Finding the biaxial strain in the (001) plane at which Na2GeO3 (Cmc2_1) reaches a chosen in-plane stress

We want to find the biaxial strain in the (001) plane at which Na2GeO3 (Cmc2_1) has an in-plane stress of −2.0 GPa, within 0.4 GPa. The runs are done with r2SCAN, using VASP 6.6.1. The calculations are limited to a fixed set of settings, namely -3, -1.5, +1.5 and +3 %, and no values in between are available.

The first run, at +1.5 %, gives 2.0 GPa. The value so far is too high. Since more stretching needs more tensile stress, the next setting should lie on the side this indicates, and so we take −1.5 %, which gives −2.1 GPa. That meets the tolerance, and we can stop after two runs.